## Elastic constant C44 of elemental crystals: locating a target value

Problem: which of 12 elemental crystals has an elastic constant C44 of 43.32 GPa, within 7.00 GPa? The elastic constant C44 is calculated with PBE+rVV10L in VASP 6.6.1, one candidate at a time. From earlier calculations, the mean nearest-neighbour distance of every candidate is known. The values are:

| candidate | mean nearest-neighbour distance (Å) |
|---|---|
| Pd (fcc) | 2.77 |
| As (Pm-3m) | 2.72 |
| Ag (fcc) | 2.91 |
| Ta (bcc) | 2.87 |
| Co (fcc) | 2.48 |
| Au (fcc) | 2.92 |
| Sn (fcc) | 3.39 |
| Te (P3_221) | 2.92 |
| Fe (fcc) | 2.45 |
| Bi (Pm-3m) | 3.26 |
| Ru (fcc) | 2.69 |
| Rh (fcc) | 2.70 |

For elemental crystals, earlier results indicate that the elastic constant C44 is mostly lower where the mean nearest-neighbour distance is larger. The choice of candidates follows this trend.

For Rh, the first candidate, the calculated elastic constant C44 is 196.02 GPa.

The last result is too high, so the next candidate has a larger mean nearest-neighbour distance: Bi, with 3.26 Å. It gives 4.53 GPa.

Since the value is below the target, we move to a smaller mean nearest-neighbour distance and take Au, whose mean nearest-neighbour distance is 2.92 Å. The result is 30.97 GPa.

A straight line through the last two results puts the target at a mean nearest-neighbour distance of about 2.76 Å. Of the remaining candidates, Pd comes nearest (2.77 Å). It gives 69.92 GPa.

Fitting a straight line to the last two results gives a mean nearest-neighbour distance of roughly 2.87 Å. Of those left, Ta (2.87 Å) is nearest, and its value is 79.39 GPa.

Contrary to the rule of thumb, Ta lies further from the target. Hence the mean nearest-neighbour distance does not decide alone, and the search goes on. To lower the result, Ag is taken next, with a larger mean nearest-neighbour distance of 2.91 Å. It gives 47.28 GPa.

This is the crystal that was looked for. The search took six runs.